The question is at which pressure the lattice parameter c of ZnCdSe2 (P-4m2) reaches 5.85 Å, within 0.01 Å. Calculations with PBEsol in CP2K 2026.2 answer it. The permitted settings are 0, 2, 4 and 6 GPa. Runs at other settings are not possible.

At 0 GPa the result is 5.95 Å. The value so far is too high. It is known that pressure usually shortens the lattice parameters. The next setting is chosen on the side this points to. That setting is 4 GPa. It gives 5.84 Å. This value counts as a match for the target of 5.85 Å. The search ends here. A value of exactly 5.85 Å is expected near 3.64 GPa, by interpolation between the runs.